Among 14 crystals of space group P6_3/mmc, find one with a basal-plane thermal expansion coefficient at 300 K of 20.2 ×10⁻⁶/K (tolerance 0.7 ×10⁻⁶/K). Calculations: PBEsol in VASP, one candidate per run. The bulk modulus of every candidate is already known from previous calculations:

| candidate | bulk modulus (GPa) |
|---|---|
| LiNbO2 | 165.63 |
| InAuO2 | 135.69 |
| CoAgO2 | 188.21 |
| Rh | 296.33 |
| AlInO3 | 196.95 |
| KNbO2 | 152.90 |
| CaSe | 40.15 |
| YN | 138.40 |
| C | 451.30 |
| Ca | 17.98 |
| InCuO2 | 134.71 |
| BaLiBi | 29.82 |
| GaAuO2 | 174.91 |
| KLiTe | 19.60 |

For crystals of space group P6_3/mmc, previous calculations show bulk modulus and basal-plane thermal expansion coefficient at 300 K mostly moving in opposite directions: a higher bulk modulus, a smaller basal-plane thermal expansion coefficient at 300 K. The choice follows from that.

I started with YN. Its basal-plane thermal expansion coefficient at 300 K comes out as 4.6 ×10⁻⁶/K. As the value fell short of the target, Ca, whose bulk modulus is lower at 17.98 GPa, was calculated next and gave 19.9 ×10⁻⁶/K. It matches 20.2 ×10⁻⁶/K, which ends the search after two runs.